At what pressure does Fe2SeS (P-6m2) reach a lattice parameter c of 5.145 Å, to within 0.002 Å? To find out, we run PBEsol calculations in VASP 6.6.1 at several settings. The settings available for a run are 0, 2, 4 and 6 GPa, and nothing in between.

Our first setting is 2 GPa, which gives 5.160 Å. The result so far is too high. Since pressure usually shortens the lattice parameters, the next run moves to 4 GPa, which gives 5.144 Å. That is close enough to 5.145 Å, and the search ends after two runs.